**Finding a match for a given band gap in crystals that contain yttrium**

Task: find which of 11 crystals that contain yttrium has a band gap of 1.13 eV, within 0.10 eV. The band gap is calculated for one candidate at a time, with optB88-vdW in SIESTA. Mean nearest-neighbour distance for each candidate, known from earlier calculations:

<table>
<tr><th>candidate</th><th>mean nearest-neighbour distance (Å)</th></tr>
<tr><td>YFe2ReSi2 (Cmmm)</td><td>2.50</td></tr>
<tr><td>YSb (rock salt)</td><td>3.10</td></tr>
<tr><td>YVO4 (I4_1/amd)</td><td>1.82</td></tr>
<tr><td>Y2Mg3Zn5 (Amm2)</td><td>2.66</td></tr>
<tr><td>Y3AlN4 (Cm)</td><td>2.10</td></tr>
<tr><td>YIr2ReSi2 (Cmmm)</td><td>2.59</td></tr>
<tr><td>YTaBr7Cl (P1)</td><td>2.54</td></tr>
<tr><td>YInSi2O7 (C2)</td><td>1.75</td></tr>
<tr><td>YTl (CsCl type)</td><td>3.28</td></tr>
<tr><td>YGaIn2N4 (Pm)</td><td>2.10</td></tr>
<tr><td>RbYS2 (R-3m)</td><td>2.91</td></tr>
</table>

Earlier results on crystals that contain yttrium are used here. In that group, the band gap is mostly smaller where the mean nearest-neighbour distance is larger.

The first run is on RbYS2. It gives 2.22 eV. Above target. Next candidate: YTl, whose mean nearest-neighbour distance is larger at 3.28 Å. Result: 0.00 eV. The last two results, on a straight line, point to a mean nearest-neighbour distance of about 3.09 Å. YSb (3.10 Å) is nearest and gives 0.00 eV. Summary after three runs: the wanted crystal should have a mean nearest-neighbour distance from 2.91 Å to 3.10 Å. This estimate comes from the results and the search rule. No remaining candidate fits the interval. The best result was 2.22 eV, for RbYS2.